Using PBEsol in the unnamed code, I searched for the share of Al replaced by Ga at which AlCdBiTe (R3m) has a lattice parameter b of 4.5226 Å, with a tolerance of 0.0005 Å. Only a fixed set of settings was available for the calculations, namely 0, 33.3, 66.7 and 100 %, so the answer has to be one of these.

The search began with a run at 33.3 %, giving 4.5178 Å. This is too low. One result is not enough to tell which way to move, so a second run was done at 66.7 %, and it gives 4.5143 Å. Going the other way, to 0 %, gives 4.5223 Å. Since this is within the tolerance, the search stopped at this point, having taken three runs.